## Tuning the mean nearest-neighbour distance of AlGa6SbAs6 (Cm) by biaxial strain in the (001) plane

This section determines the biaxial strain in the (001) plane for which AlGa6SbAs6 (Cm) has a mean nearest-neighbour distance of 2.5124 Å, with a tolerance of 0.0010 Å. The calculations were done with UPET at the PET-OMat-S level. Permitted settings for the runs: -1.6, -0.8, 0, +0.8 and +1.6 %.

The search starts at 0 %, with a result of 2.5009 Å. Stretching a crystal usually moves its atoms apart, and the value so far is too low. The next run accordingly uses +1.6 % and yields 2.5131 Å. This meets the target of 2.5124 Å within the tolerance, and the search stops here. For exactly 2.5124 Å, interpolation between the runs gives a setting of about +1.508 %.